The aim was to identify which of 11 crystals that contain bromine had an effective electron mass of 0.18 mₑ within 0.02 mₑ. Candidates were calculated one after the other with PBEsol in the unnamed plane-wave code.

For each candidate, the band gap had been obtained in earlier calculations. These values are shown below.

```json
[
  {"candidate": "Cs2Ca2Br3Cl3", "structure": "Pmm2", "band gap (eV)": 4.6},
  {"candidate": "Au4BrCl3", "structure": "Imm2", "band gap (eV)": 1.5},
  {"candidate": "RbPbI2Br", "structure": "P4/mmm", "band gap (eV)": 1.2},
  {"candidate": "PbSbS2Br", "structure": "C2/m", "band gap (eV)": 1.1},
  {"candidate": "CsRb3Pb4Br12", "structure": "Pm", "band gap (eV)": 2.7},
  {"candidate": "CsCaBr3", "structure": "P6_3/mmc", "band gap (eV)": 4.1},
  {"candidate": "Sn2P2IBr", "structure": "Cm", "band gap (eV)": 0.4},
  {"candidate": "Cs4Sn4Br5Cl7", "structure": "Pm", "band gap (eV)": 2.7},
  {"candidate": "CuAg3Br4", "structure": "P-43m", "band gap (eV)": 0.5},
  {"candidate": "K4IBr2Cl", "structure": "I4/mmm", "band gap (eV)": 3.8},
  {"candidate": "Na5BrCl4", "structure": "I4/mmm", "band gap (eV)": 4.6}
]
```

For crystals that contain bromine, earlier results indicated that the effective electron mass was mostly larger when the band gap was larger. The choice of candidates followed this trend. For RbPbI2Br, calculated first, the effective electron mass came out as 0.15 mₑ. The value lay below the target, and the search moved to a larger band gap. The candidate Au4BrCl3, with a band gap of 1.5 eV, gave 0.17 mₑ. This crystal was therefore identified as the one sought, and the search ended after two runs.